Using UPET with PET-OMat-S, we look for the shear strain between [010] and [100] at which the mean nearest-neighbour distance of Cs2Pb2BrCl5 (Cmmm) comes to 3.0551 Å, to within 0.0005 Å. Runs are possible only at 0, +1.5, +3 and +4.5 %.

With 0 % as the starting point, the value is 3.0618 Å. With the first run at a limit of the range and its value too high, the remaining choices all lie on one side. The run at +3 % yields 3.0532 Å. The target lies between the results at 0 % and +3 %, so +1.5 % is next. It gives 3.0549 Å. This falls within the tolerance, so the search for 3.0551 Å ends with three runs. Exactly 3.0551 Å would correspond, by interpolation, to about +1.46 %.